Target for PbTe (rock salt): a mean nearest-neighbour distance of 3.1983 Å, within 0.0040 Å. I change the share of Pb replaced by Sn and calculate each setting with WC in SIESTA. The settings open to me are 0, 25, 50, 75 and 100 %, and nothing else.

At 75 % the result is 3.1797 Å. Below target. One run is not enough to choose a direction, so next is 25 %, giving 3.2176 Å. The last two runs, joined by a straight line, point to about 50 %. The closest I can take is 50 %, which gives 3.1996 Å. Close enough to 3.1983 Å. Search done.

For the record, these are all the runs in the order they were made.

| share replaced (%) | mean nearest-neighbour distance (Å) |
|---|---|
| 75 | 3.1797 |
| 25 | 3.2176 |
| 50 | 3.1996 |